The aim is to find the volume per atom at which Ag (Pm-3m) has a pressure of 6 GPa, to within 1 GPa. Calculations use RPBE in the unnamed code. The setting can take the values 19.324, 20.202, 21.082, 22.837, 23.716 and 24.594 Å³, and runs at intermediate settings are not possible.

A first run at 19.324 Å³ yields 10 GPa. So far the result is too high. It is known that a smaller volume means a higher pressure. This points to 22.837 Å³ as the next setting, which yields -2 GPa.

A linear estimate from the last two runs puts the target near 20.50 Å³. We run at 20.202 Å³, the closest available setting, and obtain 6 GPa. This is within the tolerance, so the search stops here.